# Adjusting share of Li replaced by Na to reach a target mean nearest-neighbour distance for LiO (P6_3/mmc)

The aim is to find the share of Li replaced by Na at which the mean nearest-neighbour distance of LiO (P6_3/mmc) reaches 2.0079 Å, within 0.0090 Å. This is determined with SevenNet-l3i5 calculations in SevenNet. Runs are available at 0, 50, 87.5 and 100 % and at no intermediate or further settings.

The first calculation is done at 87.5 % and gives 1.9788 Å. The value is below the target, and the direction of change is not yet known, so a second run is done at 50 %, giving 1.8447 Å. A straight line through the last two runs reaches the target at about 96 %. The nearest available setting is 100 %, which gives 2.0030 Å. This is within the tolerance, so the search ends after three runs.